### Which of the crystals that contain mercury has the wanted maximum zone-centre phonon frequency without LO shift

The maximum zone-centre phonon frequency without LO shift of 12 crystals that contain mercury is not yet known. One with 572.96 cm⁻¹, within 10.00 cm⁻¹, is wanted. They are calculated one at a time with MACE-MPA-0 in MACE. For each candidate, the mean nearest-neighbour distance is already known from earlier calculations. The values follow.

| candidate | mean nearest-neighbour distance (Å) |
|---|---|
| Cd3Hg2Te3Se2 (R3m) | 2.775 |
| AlCu5Hg2 (I4/mmm) | 2.603 |
| Mg5HgO6 (Cmmm) | 2.124 |
| Mg2ZnHgS4 (Cm) | 2.419 |
| Zn2CdHgS4 (Cm) | 2.412 |
| MgHgTe2 (P6_3mc) | 2.838 |
| MgZn2Hg2S5 (Imm2) | 2.418 |
| MgHg5O6 (Cm) | 2.188 |
| AlHgNO (Pmma) | 1.873 |
| Zn7HgS8 (P3m1) | 2.372 |
| Ba2ZnHgO4 (P4/mmm) | 2.198 |
| Zn5Hg3S8 (P3m1) | 2.395 |

The candidates are crystals that contain mercury. In earlier results for such crystals, a larger mean nearest-neighbour distance mostly went with a lower maximum zone-centre phonon frequency without LO shift. This rule guides the search. The first calculation, for Zn7HgS8, gives 307.39 cm⁻¹. The result lies below the target. Next is Mg5HgO6, with a smaller mean nearest-neighbour distance of 2.124 Å. It gives 569.61 cm⁻¹. This crystal meets the target of 572.96 cm⁻¹. The search stops here.